Screening crystals that contain gallium for a chosen mean nearest-neighbour distance

There are 13 crystals that contain gallium to choose from. We want a mean nearest-neighbour distance of 2.441 Å, with a tolerance of 0.030 Å. VASP 6.6.1 computes one candidate at a time with OFR2. We already know the mean atomic mass of every candidate. The table lists these values.

| candidate | mean atomic mass (u) |
|---|---|
| GaCd2AgSe4 (I-42m) | 90 |
| Ba3GaO (Pm-3m) | 100 |
| GaN (rock salt) | 42 |
| GaP (rock salt) | 50 |
| AlGa4In3As8 (Pm) | 78 |
| AlGaAu2S4 (I-4) | 77 |
| GaSb (rock salt) | 96 |
| HfZn3Ga3 (R-3m) | 83 |
| AlGaAg2O4 (P-3m1) | 47 |
| AlGaSbAs (R3m) | 73 |
| Na2AlGaS4 (I-4) | 34 |
| AlGaAg2O4 (P-6m2) | 47 |
| AgGaS2 (P3m1) | 60 |

For crystals that contain gallium, mean atomic masses and mean nearest-neighbour distances mostly rise together in earlier results. So a higher mean atomic mass points to a larger mean nearest-neighbour distance. The choice follows this rule.

We start with AlGa4In3As8. The result is 2.475 Å.

This is too high. So a crystal with a lower mean atomic mass comes next. That is AlGaSbAs, with a mean atomic mass of 73 u. It gives 2.508 Å.

AlGaSbAs breaks the rule of thumb. Its result moved away from the target. The mean atomic mass does not settle the matter alone. We keep searching. Since the result lies above the target, a crystal with a lower mean atomic mass is taken next: AgGaS2, at 60 u, which gives 2.431 Å.

The result meets 2.441 Å. So this crystal is the answer.